Finding the biaxial strain in the (0001) plane that gives TaMo (R-3m) its target density

At which biaxial strain in the (0001) plane does the density of TaMo (R-3m) hit 13.27 g/cm³, within 0.04 g/cm³? We find out by running r2SCAN calculations in VASP. The settings available for runs are 0, +1.5, +3 and +4.5 %, and only those.

At 0 %, the first result is 13.75 g/cm³.

So far the result is too high. We know that stretching a crystal usually lowers its density, so that points to +3 % as the next setting. It gives 13.30 g/cm³.

Close enough to the target of 13.27 g/cm³, so we are done after two runs.